We want to find the biaxial strain in the (0001) plane at which W2SeS3 (P-3m1) has a minimum direct gap of 1.52 eV, to within 0.03 eV. The calculations are done with GFN1-xTB in tblite. The runs can only be carried out at the following settings: -1.2, 0, +1.2 and +2.4 %.

We begin with 0 %, which yields 1.91 eV. That is too high. With one run we cannot tell which way to go, so a second run is made at +2.4 %. It gives 1.53 eV. This lies within the tolerance around the target of 1.52 eV, so the search ends after two runs.